Reaching a wanted volume per atom in Lu2ScAlO6 (I4/m): a scan of the pressure

Calculations with PBEsol in GPAW are used to find the pressure at which Lu2ScAlO6 (I4/m) has a volume per atom of 10.639 Å³, to within 0.040 Å³. At settings other than 0, 4, 8 and 16 GPa, no runs could be done.

Starting at 16 GPa gives a value of 10.106 Å³. Up to this point the value was too low. It is known that pressure lowers the volume per atom, so the search moved to 4 GPa and obtained 10.647 Å³. This meets the target within the tolerance, which ended the search. If the runs are interpolated, the setting for exactly 10.639 Å³ is about 4.18 GPa.